Using r2SCAN in the unnamed code, the pressure was adjusted from run to run to bring the volume per atom of Al4Sb2PN (R3m) to 21.68 Å³, within 0.03 Å³. The available settings are limited to 0, 0.5, 1 and 2 GPa.

The search begins at 0 GPa, which yields 21.98 Å³. It is known that pressure lowers the volume per atom. As the value at this point was too high, 0.5 GPa was chosen next and returned 21.83 Å³. The last two runs, joined by a straight line, point to about 1.00 GPa. Taking the nearest available setting, 1 GPa, gives 21.68 Å³. This meets the target within the tolerance, and the search finished after three runs.